### The strain along [11-20] under uniaxial stress at which Os (hcp) attains a chosen uniaxial stress

Here the question is at which strain along [11-20] under uniaxial stress the uniaxial stress of Os (hcp) comes to 7.70 GPa (within 1.00 GPa). Calculations with PET-OMat-S in UPET provide the answer. Runs are available at -2, -1, +1 and +2 % and at no other settings.

The first run, at +1 %, gives 5.45 GPa. The value so far is too low. Since more stretching needs more tensile stress, the next run moved to +2 %, which gave 10.40 GPa. Between +1 % and +2 %, two neighbouring settings, the result passes through 7.70 GPa, yet neither run is within the tolerance. We therefore report +1 % as the closest, at 5.45 GPa, and note that linear interpolation gives about +1.5 %.